We're looking among 12 crystals that contain calcium for one with a formation energy of -2.58 eV/atom, to within 0.09 eV/atom. We work through them one by one, using PBEsol in GPAW. The table below gives the mean atomic mass for all candidates, known in advance.

| candidate | mean atomic mass (u) |
|---|---|
| CaCo2AsP (I4mm) | 53 |
| CaZrPd4Bi2 (R-3m) | 122 |
| CaTiGa4 (P6/mmm) | 61 |
| CaGaAgSb2 (P3m1) | 92 |
| CaInAs (P3m1) | 77 |
| Ca2InSb (Amm2) | 79 |
| CaTa4Sn3O14 (R-3m) | 61 |
| Ca2AsI (R-3m) | 70 |
| Ca2GeO4 (I4/mmm) | 31 |
| CaTiO3 (R3m) | 27 |
| CaMnIrP2 (I-4m2) | 70 |
| CaW2PbS6 (P4/mmm) | 81 |

So to pick the next candidate, we lean on what earlier results show for crystals that contain calcium: those with a higher mean atomic mass mostly have a higher formation energy. Our first calculation is for CaTiO3, and it gives -3.17 eV/atom. This is too low. A crystal with a higher mean atomic mass is next. This is CaCo2AsP, with a mean atomic mass of 53 u. It gives -0.78 eV/atom. Fitting a straight line through the last two results, we'd want a mean atomic mass of roughly 33 u. Ca2GeO4 comes closest among the rest at 31 u. It gives -2.56 eV/atom. This one meets the target of -2.58 eV/atom within the tolerance, which makes it the crystal we were after.